Tuning the band gap of PbTiO3 (I4/m) through the biaxial strain in the (001) plane

At what biaxial strain in the (001) plane does the band gap of PbTiO3 (I4/m) come to 2.370 eV, within a tolerance of 0.007 eV? This is settled by calculations at the PBE level in SIESTA. Before these calculations, the structures were relaxed using PBEsol. Calculations are, however, available only at 0, +1, +2 and +3 %, so the answer must be drawn from these settings alone.

We begin at 0 %, which gives 2.223 eV. At the extreme setting tried first, the value came out too low. This leaves only the settings on one side of it, and of these +2 % is the next to be tried, yielding 2.317 eV.

A straight line through the last two runs reaches the target at about +3.1 %. The nearest available setting is +3 %, which gives 2.365 eV. This agrees with the target of 2.370 eV to within the tolerance, and the search ends after three runs.